For Mg4SiGeO8 (P3m1), we look for the biaxial strain in the (10-10) plane at which the minimum direct gap equals 3.79 eV within 0.01 eV. Each run uses PBEsol in GPAW. The calculations cover only the settings 0, +0.75, +1.5 and +2.25 %.

The search opens with a run at 0 %. It yields 3.94 eV.

An extreme setting starts the search, and its result exceeds the target. This leaves candidates on one side only. Among them, +1.5 % comes next and gives 3.79 eV.

This meets the target 3.79 eV within the tolerance and ends the search after two runs.